**Which of the crystals with the half-Heusler structure that contain arsenic comes closest to a target lattice parameter a?**

Problem: among 13 crystals with the half-Heusler structure that contain arsenic, find one with a lattice parameter a within 0.0300 Å of 5.9167 Å. Method: r2SCAN, in VASP, calculating one candidate after another. For each candidate, the mean atomic mass is known in advance. It is listed here.

```
candidate  mean atomic mass (u)
PdSiAs                    69.81
LiZnAs                    49.08
InIrAs                   127.32
NaSrAs                    61.84
AuSiAs                    99.99
HfIrAs                   148.54
TiRhAs                    75.23
NbRuAs                    89.63
TmNiAs                   100.85
NiSiAs                    53.90
HfRhAs                   118.77
FeSiAs                    52.95
YPtAs                    119.64
```

Earlier calculations on crystals with the half-Heusler structure that contain arsenic show that the lattice parameter a mostly increases with the mean atomic mass. This rule, which we apply only to crystals with the half-Heusler structure that contain arsenic, guides the choice.

For the first candidate, InIrAs, we obtain a lattice parameter a of 6.1878 Å. The result is above the target. The next candidate should have a lower mean atomic mass, so we take TmNiAs (100.85 u) and obtain 6.0199 Å. A straight line through the last two results puts the target at a mean atomic mass of about 84.58 u. Of the remaining crystals, NbRuAs comes nearest (89.63 u), and it gives 5.9366 Å. We have found the crystal we were looking for, which ends the search.